At which pressure does the Fermi velocity of NbW (Cmmm) reach 7.36 ×10⁵ m/s, within 0.04 ×10⁵ m/s? We answer this with PBE calculations in SIESTA. The available runs cover 0, 3, 6, 9 and 12 GPa and no other settings.

A first run at 0 GPa yields 7.02 ×10⁵ m/s. Run one was made at the edge of the available settings. Its value was too low, which leaves settings on one side only. Setting 3 GPa comes next and gives 7.21 ×10⁵ m/s.

A linear estimate from the last two runs puts the target near 5.4 GPa. We run at 6 GPa, the closest available setting, and obtain 7.38 ×10⁵ m/s. That meets the target of 7.36 ×10⁵ m/s within the tolerance. The search ends after three runs.